Among 10 crystals that contain hafnium, we look for one whose density equals 12.7 g/cm³ within 0.3 g/cm³. VASP 6.6.1 calculates the density at the PBEsol level for one candidate at a time.

The mean atomic mass is known beforehand for each candidate:

| candidate | structure | mean atomic mass (u) |
|---|---|---|
| HfMnO3 | R3c | 56.3 |
| HfTa3WC5 | Imm2 | 96.5 |
| Hf2CN | C2/m | 95.7 |
| Zr2HfTaO8 | I-42m | 55.8 |
| Hf3Ga2PC4 | R3m | 75.4 |
| HfAlCu2 | Heusler | 83.1 |
| Ba4Hf3NbO12 | Im-3m | 68.5 |
| Zr2HfGeO8 | I-4 | 46.8 |
| ZrHf2NbO8 | I-42m | 55.8 |
| HfTi2SiO8 | Pm | 35.9 |

Earlier results show a trend within crystals that contain hafnium. A higher mean atomic mass mostly comes with a higher density, which points to the next candidate.

The first candidate is HfTa3WC5, with a density of 14.5 g/cm³. Above target. Next comes HfAlCu2, with a lower mean atomic mass (83.1 u), and the result is 9.6 g/cm³. From the last two results, a linear estimate gives a mean atomic mass of about 91.6 u. The closest candidate left is Hf2CN (95.7 u), which gives 13.5 g/cm³. The search ends without a match. The results so far and the search rule put the wanted crystal at a mean atomic mass between 83.1 u and 95.7 u, but no untried candidate falls in that range. The closest result belongs to Hf2CN, at 13.5 g/cm³.